Among 14 crystals of three elements, the one with an effective electron mass of 0.653 mₑ, within 0.060 mₑ, is sought. The effective electron mass is calculated with PBE in GPAW for one candidate at a time. The following table lists the band gap of every candidate, as known from earlier calculations.

```
candidate	band gap (eV)
Tl3IrF6 (Fm-3m)	1.2
Na3CuO2 (R-3c)	1.7
Cs4Br3Cl (Cmmm)	4.3
AlIn3N4 (P-43m)	0.4
WSO6 (R-3)	1.9
Sc3BiO6 (R3)	3.1
LaLuO3 (P2_1/m)	4.0
NaAgCl2 (P4/mmm)	1.3
AlInS3 (R-3)	1.2
KLuS2 (R-3m)	2.4
Li4Br3Cl (Pm-3m)	5.2
LaScO3 (P-3m1)	3.0
CaZn2O3 (P3m1)	1.1
ZnSiAs2 (I-42d)	0.9
```

The choice of candidates is guided by earlier results for crystals of three elements, in which a larger band gap mostly goes with a larger effective electron mass.

The calculation of WSO6 is carried out first and gives 0.994 mₑ.

The last result exceeds the target. A candidate with a smaller band gap is therefore calculated: CaZn2O3 (1.1 eV), which yields 0.249 mₑ.

The last result falls short of the target. A candidate with a larger band gap is therefore calculated: Na3CuO2 (1.7 eV), which yields 0.817 mₑ.

Drawing a straight line through the last two points, the target should sit near a band gap of 1.5 eV. NaAgCl2 is nearest among those left, with 1.3 eV, and comes out at 0.311 mₑ.

The search was ended at this stage. According to the guiding rule and the values computed so far, a band gap between 1.3 eV and 1.7 eV would be required. None of the untried candidates has a band gap in that range. The closest value, 0.817 mₑ, was obtained for Na3CuO2.